Which of the crystals that contain silicon has the wanted density?

Exercise: which of 11 crystals that contain silicon has a density of 14.0 g/cm³, within 0.2 g/cm³? The density is calculated with r2SCAN in VASP, one candidate at a time. The table lists the known mean atomic mass of each candidate.

| candidate | mean atomic mass (u) |
|---|---|
| Hf3Si3N8 (C2) | 52.3 |
| HfTi2Si3 (Cmmm) | 59.7 |
| HfPtSi (Pnma) | 133.9 |
| Hf2Ti5NbSi8 (Pmm2) | 57.1 |
| Cd4SiGeO8 (P2/m) | 48.5 |
| ZnSiO3 (R-3c) | 28.3 |
| ZnAg2SiS4 (I-42m) | 54.7 |
| MgSiO3 (Cm) | 20.1 |
| HfTi2WSi4 (Pm) | 71.3 |
| VPt2Si3 (Pmc2_1) | 87.6 |
| Ta4V6SiSn (P-3m1) | 98.0 |

For crystals that contain silicon, earlier results link the two properties: a higher mean atomic mass mostly comes with a higher density. This tells us which candidate to try.

We start with Ta4V6SiSn. The result is 10.6 g/cm³. The result lies below the target. So we turn to HfPtSi, which has a higher mean atomic mass of 133.9 u. Its value is 13.9 g/cm³. This matches the target of 14.0 g/cm³, so this crystal is the answer.